Here, 14 point defects in crystals that contain germanium are candidates for a gap between filled and empty levels of 3.7 eV, with a tolerance of 0.2 eV. Their gaps between filled and empty levels are calculated singly with HSE06, run in the unnamed code, until one fits.

Earlier calculations provide the distance to the site's neighbours of each candidate, as listed below.

| candidate | crystal structure | defect | mean distance to neighbours (Å) |
|---|---|---|---|
| Ag2GeTeS2 | Imm2 | 10% Cd | 2.641 |
| La2MgGeO6 | R-3 | Si-doped, cell of 40 atoms | 1.805 |
| In2GeTe | I-42d | Sb-doped, cell of 32 atoms | 2.834 |
| ZnGeAs2 | I-42d | Nb-doped, cell of 40 atoms | 2.502 |
| CuGe2As3 | Cc | Al-doped, cell of 36 atoms | 2.456 |
| ZnGeP2 | I-42d | Ga-doped, cell of 40 atoms | 2.379 |
| Ga4GeO8 | C2/m | S-doped, cell of 39 atoms | 2.282 |
| Cu2HgGeS4 | Pmn2_1 | Cd-doped, cell of 32 atoms | 2.552 |
| ZnCu2GeTe4 | I-4 | Cd-doped, cell of 32 atoms | 2.790 |
| SiGe4SnN8 | I-4 | In-doped, cell of 28 atoms | 2.097 |
| Ag2HgGeTe3S | Cm | Cl-doped, cell of 32 atoms | 2.906 |
| GeSe2 | I-42d | S-doped, cell of 48 atoms | 2.241 |
| MgGeO3 | R-3 | 4.17% S | 2.254 |
| GeS2 | I-42d | Se-doped, cell of 48 atoms | 2.350 |

In point defects in crystals that contain germanium, as earlier calculations show, a larger distance to the site's neighbours mostly coincides with a smaller gap between filled and empty levels. The search takes this tendency as its guide.

Calculated first, MgGeO3 with 4.17% S has a gap between filled and empty levels of 4.7 eV. Too high, then. Moving to a larger distance to the site's neighbours leads to Ga-doped ZnGeP2 (2.379 Å), for which the calculation returns 0.0 eV. A linear estimate from the last two results gives a distance to the site's neighbours of about 2.281 Å. S-doped Ga4GeO8 is nearest among those left. Its distance to the site's neighbours is 2.282 Å, and it gives 3.8 eV. That matches the target of 3.7 eV, so this crystal is the one being looked for.